This page follows a search among 11 films that contain calcium for an ionisation energy of 5.127 eV, within 0.100 eV. Each candidate gets its own PBEsol calculation in VASP 6.6.1. Earlier calculations give the band gap for every candidate, as the following table shows.

```json
[
  {"candidate": "CaAlInO4(11-20)", "crystal structure": "R3m", "film": "5.1 Å", "band gap (eV)": 1.75},
  {"candidate": "SrCaF4(101)", "crystal structure": "P4/mmm", "film": "9.7 Å", "band gap (eV)": 6.48},
  {"candidate": "Ca3In2As4(001)", "crystal structure": "Pnnm", "film": "4.3 Å", "band gap (eV)": 0.95},
  {"candidate": "CaPbH4(100)", "crystal structure": "Pmn2_1", "film": "7.2 Å", "band gap (eV)": 0.97},
  {"candidate": "CaTiO3(100)", "crystal structure": "Pnma", "film": "5.4 Å", "band gap (eV)": 3.04},
  {"candidate": "Ca2ZrSnS6(010)", "crystal structure": "P2_1/c", "film": "7.0 Å", "band gap (eV)": 1.24},
  {"candidate": "Ca2SbCl(11-20)", "crystal structure": "P3m1", "film": "9.2 Å", "band gap (eV)": 1.29},
  {"candidate": "Ca2BrN(11-20)", "crystal structure": "R-3m", "film": "3.7 Å", "band gap (eV)": 1.15},
  {"candidate": "CaF2(111)", "crystal structure": "–", "film": "9 Å, F at the surface", "band gap (eV)": 6.75},
  {"candidate": "Ca2VN3(001)", "crystal structure": "C2/c", "film": "17.2 Å", "band gap (eV)": 1.55},
  {"candidate": "CaBrCl(110)", "crystal structure": "P2/m", "film": "14.2 Å", "band gap (eV)": 4.53}
]
```

For films that contain calcium, earlier results link a larger band gap to a higher ionisation energy in most cases, and we pick candidates accordingly. Our first calculation, for CaBrCl(110), yields 6.945 eV. Since the value is too high, we try Ca2VN3(001), which has a smaller band gap (1.55 eV). It gives 4.541 eV. From the last two points, a straight line gave about 2.28 eV for the band gap at the target. CaAlInO4(11-20), with 1.75 eV, was nearest among those left and gave 5.110 eV. That makes this crystal the one we want, and we stop here.